For Ca3SbN (Pm-3m), the question is which biaxial strain in the (111) plane gives a minimum direct gap of 1.884 eV, within 0.007 eV. Calculations with PBE0@PBE, run in GPAW, are used to answer it. The crystal structures were relaxed beforehand with PBEsol, a different method from the one used for the values here. Calculations are available only at the following settings: -3, -2, -1 and 0 %.

We begin at 0 %, where the calculation gives 1.976 eV. The search began at one boundary of the settings, where the value proved too high. Moving to the only side left, it tries −1 % and finds 1.934 eV. From the last two runs, a linear estimate places the target at roughly −2.2 %. The next run is at −2 %, the closest available setting, and yields 1.887 eV. This is close enough to 1.884 eV to stop, after three runs in total.